Which of the crystals that contain niobium has the wanted Drude plasma energy

Among 13 crystals that contain niobium, we look for one whose Drude plasma energy is 5.795 eV, to within 0.200 eV. Each candidate is calculated separately with r2SCAN, using the unnamed code. The table below summarizes the Fermi velocity of each candidate, taken from earlier calculations.

```
candidate,structure,mean Fermi velocity (×10⁵ m/s)
Nb3Cu,Cmmm,4.4
NbCu2Ir,P4/mmm,3.7
TaNbN,P3m1,6.3
NbVBC,P3m1,5.5
HfNbC2,P-6m2,3.2
NbRuSi,half-Heusler,3.2
Nb2CuRu,P4/mmm,3.2
TaNb,Cmmm,5.5
TaNbC2,R-3m,7.7
Nb2AsP,P-6m2,3.4
Nb2Ru,I4/mmm,4.2
TiNbAlW,P4mm,2.8
Nb2AlN,R-3m,2.8
```

Among crystals that contain niobium, a higher Fermi velocity has mostly gone together with a higher Drude plasma energy in earlier results. This helps us decide which candidate to try next.

The calculation for Nb2CuRu comes first and gives 4.760 eV. This is too low, so we turn to a crystal with a higher Fermi velocity: Nb3Cu, whose Fermi velocity is 4.4 ×10⁵ m/s. It gives 5.846 eV. That matches the target of 5.795 eV, so this is the crystal we wanted, and the search is complete after two runs.